Among 11 films that contain antimony, the one with an ionisation energy of 5.177 eV, within 0.070 eV, is sought. Candidates are calculated one after another with PBEsol, using Quantum ESPRESSO. Earlier calculations give the following values of mean nearest-neighbour distance for the candidates.

```
candidate,crystal structure,film,mean nearest-neighbour distance (Å)
BaTaSbO6(11-20),P312,5.4 Å,1.976
InSb(110),zinc blende,9.2 Å,2.811
CaMg2Sb2(0001),–,"8 Å, Mg at the surface",2.855
In5Sb3P2(100),Imm2,6.6 Å,2.626
AlIn2SbP2(010),Imm2,4.2 Å,2.465
NaZnSb(100),P4/nmm,4.4 Å,2.753
Al3Sb2P(110),Cmc2_1,12.5 Å,2.445
Sb4Te3Se3(110),P-1,14.0 Å,2.757
CdSb(001),Pbca,8.5 Å,2.787
KCdSb(100),P4/nmm,11.9 Å,3.075
CaPb2Sb2(0001),–,"8 Å, Pb at the surface",3.094
```

Among films that contain antimony, earlier calculations indicate that those with a larger mean nearest-neighbour distance generally have a lower ionisation energy, and the selection was made on this basis.

CdSb(001) is calculated first and gives 4.571 eV.

The result lies below the target, so In5Sb3P2(100), whose mean nearest-neighbour distance is smaller at 2.626 Å, is calculated next. It yields 4.838 eV.

The straight line through the two latest results indicates a mean nearest-neighbour distance of about 2.422 Å. Among those left, Al3Sb2P(110), at 2.445 Å, is nearest. It yields 5.171 eV.

This crystal is therefore the one sought.